**Which biaxial strain in the (100) plane yields the wanted volume per atom for Fe3Ni8Pt (Pmmm)**

Task: find the biaxial strain in the (100) plane at which the volume per atom of Fe3Ni8Pt (Pmmm) reaches 11.12 Å³, within 0.02 Å³. Calculations with EAM in LAMMPS 22 Jul 2025 answer this. Runs are possible only at -3, -1.5, 0, +1.5 and +3 %.

Run one: 0 %, giving 11.23 Å³. So far the result is too high, and stretching a crystal usually gives it more volume. That points to -1.5 %, which gives 11.12 Å³. With 11.12 Å³, the run at -1.5 % meets the target. This took two runs in all.